### Searching crystals that contain scandium for a chosen Debye temperature

To find which of 14 crystals that contain scandium reached a Debye temperature of 251.7 K, within 20.0 K, candidates were calculated singly with PBEsol in the unnamed code. Below are the candidates together with their mean nearest-neighbour distance, as found in earlier calculations.

```
candidate      structure  mean nearest-neighbour distance (Å)
Sc6AsN5             P31m                                 2.12
YScGaN3             P3m1                                 2.24
ScAlInBP4             Cm                                 2.21
ScTaMnCo            P4mm                                 2.61
ScVN2               R-3m                                 2.10
Y2Sc2InN5           C2/m                                 2.27
ThSc              P4/mmm                                 3.35
ScHO2               Pa-3                                 1.44
Sc4GaPt3            R-3m                                 2.79
Sc3Al3In5BN12       P31m                                 1.92
Y2ScAlO6              R3                                 2.02
ScZnCu              Cmcm                                 2.59
LaScSe3             Pnma                                 2.71
ScGa3O6              R-3                                 1.94
```

This rule held for crystals that contain scandium in earlier results: those with a larger mean nearest-neighbour distance mostly had a lower Debye temperature. It shaped the order of the search. First came Y2Sc2InN5, and its Debye temperature turned out to be 632.3 K. With the result too high, the next pick was ThSc, whose mean nearest-neighbour distance was larger at 3.35 Å. It gave 207.8 K. Since the value was below the target, Sc4GaPt3 was tried next, with a smaller mean nearest-neighbour distance of 2.79 Å. The result was 255.9 K. This was the crystal in question, since its value lay within the tolerance of the target.